**Selection from crystals that contain zirconium by Fermi velocity**

One candidate at a time, the Fermi velocity of 10 crystals that contain zirconium is calculated with RPBE in SIESTA 5.4.2 until one comes to 3.51 ×10⁵ m/s, within 0.20 ×10⁵ m/s. From earlier calculations, the volume per atom values are as follows.

```
candidate  structure  volume per atom (Å³)
ZrW2Mo          P2/m                 17.48
ZrTiNi2      Heusler                 15.28
ZrW             Cmmm                 18.95
ZrTaC            R3m                 15.73
ZrC        NiAs type                 13.23
ZrGe2Sn        P-4m2                 31.41
ZrTiN2        P4/mmm                 11.22
ZrC        rock salt                 13.25
Zr2Au         I4/mmm                 21.77
Zr2Zn         I4/mmm                 20.96
```

The choice follows a trend seen in earlier results for crystals that contain zirconium: where the volume per atom is larger, the Fermi velocity is mostly lower.

1. The search starts with ZrTiN2, which gives 7.07 ×10⁵ m/s.
2. The value is above the target, so Zr2Au comes next. Its volume per atom, 21.77 Å³, is larger, and its result is 4.13 ×10⁵ m/s.
3. This is too high, so the next candidate has a larger volume per atom: ZrGe2Sn, with 31.41 Å³. It gives 3.49 ×10⁵ m/s.

This is the crystal that was looked for, after three runs.